Which of 16 crystals that contain antimony has a mean nearest-neighbour distance of 2.55 Å, within 0.01 Å? Candidates are calculated one after another with r2SCAN, run in VASP 6.6.1. Known in advance for all candidates is the mean atomic mass, given in the following table.

```
candidate           mean atomic mass (u)
Al3Ga3Sb4As2 (Cm)                     77
In3BSb2As2 (Amm2)                     94
InAg2SbO5 (P4mm)                      59
Al3GaSb3As (Pm)                       74
Al4SbAs3 (Pmm2)                       57
Ga2SbP (P-4m2)                        73
GaInSbP (Pmc2_1)                      84
AlIn6Sb7 (R3m)                       112
ZnIn2SnSb4 (Pmm2)                    113
AlGa3Sb3As (Amm2)                     85
In4Sb3P (Pmm2)                       107
Fe2Sb (P4/nmm)                        78
Al3Ga3Sb2As3P (Cm)                    66
Ga2InSb3 (I-4m2)                     103
PbSbS2 (P6_3/mmc)                     98
Al5SbAs5P (Cm)                        55
```

Among crystals that contain antimony, a higher mean atomic mass has mostly gone with a larger mean nearest-neighbour distance in earlier results. The choice is guided by this.

The search starts with Al5SbAs5P, for which a mean nearest-neighbour distance of 2.45 Å is obtained.

Too low. Next comes Al3Ga3Sb2As3P, whose mean atomic mass is higher (66 u). Result: 2.45 Å.

Since the last value falls short of the target, a candidate with a higher mean atomic mass is chosen. Fe2Sb (78 u) gives 2.55 Å.

The target of 2.55 Å is met by this crystal. The search is complete after three runs.